# Search among point defects in crystals that contain silicon for a given change in volume per atom

Which of 14 point defects in crystals that contain silicon comes to a change in volume per atom of 3.40 %, within 0.20 %? Calculations with PBE in GPAW 26.7.0, made one candidate at a time, answer this.

The distance to the site's neighbours of each candidate is known from earlier calculations and is listed in the following table.

```
candidate,crystal structure,defect,mean distance to neighbours (Å)
TiSi2,Cmcm,25% Ga,2.802
Si5GeSnC5,R3,"B-doped, cell of 24 atoms",1.695
Si6GeC,P3m1,"Al-doped, cell of 32 atoms",2.382
SiPbC2,R3m,"Sb-doped, −1% biaxial strain in the (0001) plane, cell of 28 atoms",2.129
Si3Ge10Sn3,Imm2,"As-doped, cell of 32 atoms",2.568
HfTi3Si2Ge2,Pm,16.7% Ta,2.739
Si2GeSn,Pmm2,"V-doped, −2.4% biaxial strain in the (001) plane, cell of 32 atoms",2.542
PtIrSiGe,Pm,"12.5% Zn, −1.5% biaxial strain in the (001) plane",2.690
Si3GeSn2,P3m1,25% P,2.392
Si2Ge5Sn,Cm,10% In,2.653
Si5Ge3Sn2,R3m,"Sb-doped, cell of 30 atoms",2.740
Si4Ge,R-3m,"P-doped, cell of 30 atoms",2.370
Si7Ge,P-43m,"Al-doped, cell of 64 atoms",2.432
SiGe7,Amm2,"Al-doped, cell of 32 atoms",2.482
```

Among point defects in crystals that contain silicon, a larger distance to the site's neighbours has mostly gone with a larger change in volume per atom in earlier results. This guided the choice of candidates.

I began with V-doped Si2GeSn, which gave 0.95 %. As the result was below the target, the next candidate needed a larger distance to the site's neighbours. Sb-doped Si5Ge3Sn2, with 2.740 Å, gave 2.30 %. This is too low, so I turned to a crystal with a larger distance to the site's neighbours: TiSi2 with 25% Ga, whose distance to the site's neighbours is 2.802 Å. It gave 3.37 %. That places the crystal within the tolerance, and the search among the candidates ended there.